Search over biaxial strain in the (001) plane for a target volume per atom in Sr2MgCd3Bi2Sb2 (Cm)

Which biaxial strain in the (001) plane gives Sr2MgCd3Bi2Sb2 (Cm) a volume per atom of 31.2 Å³, within 0.1 Å³? Runs with HSE06 in the unnamed plane-wave code are used to find it. Runs are available only at -1.6, -0.8, 0, +0.8 and +1.6 %.

The first run, at +0.8 %, gives 31.8 Å³. So far the result is too high. Because stretching a crystal usually gives it more volume, the search moved to 0 %. That run gave 31.5 Å³. A straight line through the last two runs reaches the target at about −0.80 %. The nearest available setting is −0.8 %. It gives 31.2 Å³. This value lies close enough to the target of 31.2 Å³. The search is complete.